**Searching crystals that contain yttrium for a crystal with a wanted mean nearest-neighbour distance**

Among 10 crystals that contain yttrium, we look for a mean nearest-neighbour distance of 1.98 Å, allowing 0.01 Å. Candidates are calculated one after another with MACE-MPA-0+D3(BJ) in MACE.

Each candidate's mean atomic mass is already available, as shown below.

```
candidate    structure  mean atomic mass (u)
YTiAl2O6          Imm2                    29
Lu2YGaO6         P-6m2                    60
Y2GaInO6            R3                    46
YAlO3             Pnma                    33
YGaPbO4           I4mm                    61
LaYNb2O8            C2                    45
Y2Bi2Te3Se3         Cm                   122
Y2AlGa2N5         R-3m                    41
Y3NbO7            Cmmm                    43
YAl2GaO6            R3                    31
```

Among crystals that contain yttrium, a higher mean atomic mass has mostly gone with a larger mean nearest-neighbour distance in earlier results. We use this to pick candidates.

1. The first candidate is Y2Bi2Te3Se3, with a mean nearest-neighbour distance of 2.93 Å.
2. The value is above the target. The next candidate should have a lower mean atomic mass. YAlO3 has 33 u, and it gives 1.98 Å.

That matches the target of 1.98 Å, so this is the crystal sought.